**On the biaxial strain in the (10-10) plane required for a specified density in Si2GeSn (P3m1)**

The aim is to determine the biaxial strain in the (10-10) plane at which the density of Si2GeSn (P3m1) reaches 3.99 g/cm³ to within 0.01 g/cm³. The question is addressed through calculations with PBE in SIESTA 5.4.2. Runs were possible at -1.2, 0, +1.2 and +2.4 % only, and the discussion below is confined to these settings.

Beginning at 0 %, the first run returns 4.06 g/cm³.

At +1.2 %, the calculation gives 3.98 g/cm³. This setting was selected because the preceding value was too high and because stretching a crystal usually lowers its density.

This lies within the tolerance, and the search therefore ends after two runs.